I wanted to know at which pressure the mean nearest-neighbour distance of ScNbFe4 (P-6m2) would come to 2.5555 Å, within 0.0020 Å. This was worked out with PBE calculations in VASP. Runs were possible only at the settings 0, 2.5, 5 and 7.5 GPa, so the calculations were limited to these values.

The search began at 2.5 GPa, with a result of 2.5434 Å. At this point the value was too low. From physics, pressure usually brings the atoms closer together. Following this, 0 GPa was run next and gave 2.5563 Å. This met the target: at 0 GPa, the value was 2.5563 Å, after two runs in total.